Here the biaxial strain in the (001) plane is varied until the mean nearest-neighbour distance of MgZnCd2O4 (Amm2) comes to 2.0304 Å, allowing 0.0006 Å either way. Each run is a PBEsol calculation in VASP. Runs can be set up at -3.6, -2.4, -1.2 and 0 %, but not at any setting other than these.

Starting at 0 %, the calculation gives 2.0340 Å. So far the result is too high, and because stretching a crystal usually moves its atoms apart, the search moves to −1.2 %. That run gives 2.0301 Å. That counts as a match for the target, and the search is finished after two runs. Interpolated between the calculated points, the setting for exactly 2.0304 Å is roughly −1.11 %.